For YPbPS (P4/mmm), the biaxial strain in the (001) plane giving a volume per atom of 23.6 Å³, to within 0.1 Å³, was sought through a series of calculations with r2SCAN+rVV10 in VASP. At no setting other than -4.5, -3, -1.5 and 0 % was a run possible.

The search began at 0 %, where the calculation gave 24.3 Å³. It was known that stretching a crystal usually gives it more volume. As the value was too high, -1.5 % was chosen next, and it gave 23.6 Å³. The result lay within the tolerance around the target of 23.6 Å³, so no further run was made.